Among 13 crystals of two elements, we look for a density of 6.9 g/cm³, with a tolerance of 0.2 g/cm³. The density is calculated with PBEsol+SOC in VASP, one crystal after another. We already know the mean atomic mass of all candidates. It is listed here.

```
candidate    structure  mean atomic mass (u)
WC           rock salt                  97.9
TiRh            P4/mmm                  75.4
CdAs2           I4_122                  87.4
LiBr         rock salt                  43.4
MnO          rock salt                  35.5
YCu          CsCl type                  76.2
GaN        zinc blende                  41.9
BAs        zinc blende                  42.9
BaS          rock salt                  84.7
CdS           wurtzite                  72.2
PtS2         CdI2 type                  86.4
AgBr         rock salt                  93.9
BaF2          fluorite                  58.4
```

Earlier results for crystals of two elements show that those with a higher mean atomic mass mostly have a higher density. This guides the choice of candidates.

For MnO, the first candidate, the density is 5.4 g/cm³. Too low, so we pick a higher mean atomic mass. For LiBr, with 43.4 u, we get 3.6 g/cm³. This goes against the rule of thumb, since LiBr moved away from the target. The mean atomic mass is clearly not the only factor, and the search goes on. Since the value is too low, we move to CdS, which has a higher mean atomic mass (72.2 u). The result is 4.8 g/cm³. We need a higher value, so we choose CdAs2 with its higher mean atomic mass of 87.4 u. It gives 5.9 g/cm³. Since the value is too low, we move to AgBr, which has a higher mean atomic mass (93.9 u). The result is 6.8 g/cm³. This crystal meets the target of 6.9 g/cm³, so the search stops after five runs.